## Matching a target band gap within a set of crystals that contain phosphorus

Sought: which of 11 crystals that contain phosphorus has a band gap of 1.719 eV, within 0.060 eV. The band gap is calculated with revPBE in GPAW 26.7.0, one candidate at a time.

Earlier calculations give the following values of mean nearest-neighbour distance for the candidates.

| candidate | mean nearest-neighbour distance (Å) |
|---|---|
| Al2GaB3P3N3 (P31m) | 1.7887 |
| AlBPN (P3m1) | 1.7851 |
| Al5Ga3As7P (Cm) | 2.4749 |
| NbP (zinc blende) | 2.4264 |
| Sc2PI3 (P4/mmm) | 2.8606 |
| AlP (zinc blende) | 2.3982 |
| NbP (I4_1md) | 2.5484 |
| GaAlP2 (P3m1) | 2.4025 |
| AlBiAsP (Pmm2) | 2.5450 |
| AlBP2 (P3m1) | 2.1050 |
| Al2AsP (P-4m2) | 2.4323 |

Among crystals that contain phosphorus, a larger mean nearest-neighbour distance has mostly gone with a smaller band gap in earlier results. The choice is guided by this. First candidate: Al2AsP. Result: 1.357 eV. To bring the result up, AlP is calculated next, with a smaller mean nearest-neighbour distance of 2.3982 Å. It gives 1.720 eV. The target of 1.719 eV is met by this crystal. The search is complete after two runs.